Among 12 films that contain oxygen, a crystal with an ionisation energy of 4.6 eV within 0.1 eV is sought. The ionisation energy is calculated for one candidate at a time, with HSE06@PBE in GPAW 26.7.0. Before these calculations, the structures were relaxed with PBE.

Listed below is the band gap of every candidate, as known from earlier calculations.

```
candidate         crystal structure                     film  band gap (eV)
Ba2LaTaO6(010)                 C2/m                    9.2 Å           3.63
BaHgO2(11-20)                  R-3m                    4.2 Å           4.17
ZrHfO4(110)                  I4_1/a                    3.6 Å           5.57
CaSO4(110)                    F-43m                    6.0 Å           6.83
NaNO2(010)                     Imm2                    5.5 Å           4.54
Ba2SO(11-20)                   P3m1                    6.9 Å           3.00
Ga2O3(10-11)                   R-3c                    8.4 Å           3.39
Li2NbSbO6(11-20)                R-3                   10.4 Å           3.93
LuYO3(11-20)                   P3m1                    5.4 Å           3.83
AlGaO3(100)                       –  12 Å, Al at the surface           4.74
NbNO(110)                    I4_1md                    7.0 Å           3.33
ZrGeO4(001)                  I4_1/a                    5.3 Å           5.29
```

For films that contain oxygen, earlier results indicate that the ionisation energy is mostly higher where the band gap is larger. Candidates are chosen accordingly.

1. The first candidate is AlGaO3(100), with a calculated ionisation energy of 8.2 eV.
2. A smaller band gap is sought because the last value is too high. The candidate Ba2SO(11-20) (3.00 eV) is taken and gives 4.6 eV.

This crystal is therefore the one sought, and the search ends after two runs.